So here's the problem: of 8 crystals of space group P4/mmm that contain carbon, which one has a lattice parameter a of 4.363 Å, to within 0.020 Å? We'll compute the lattice parameter a one candidate at a time, with rev-vdW-DF2 in VASP.

We start with the mean atomic mass, which is known for all of them.

```
candidate  mean atomic mass (u)
ZrTaC2                     74.0
BaLaC12                    30.0
SrFeCO2                    37.5
FePbCO2                    61.4
SrLaC12                    26.5
CaFeCO2                    28.0
BaFeCO2                    47.4
CaLaC12                    23.1
```

The choice is guided by earlier results for crystals of space group P4/mmm that contain carbon, in which a higher mean atomic mass mostly came with a smaller lattice parameter a. The first candidate is CaFeCO2, which gives 3.922 Å. We're under the target, so the next candidate should have a lower mean atomic mass. CaLaC12 has 23.1 u, and it comes out at 4.362 Å. This result falls within the tolerance, which makes this crystal the one being looked for.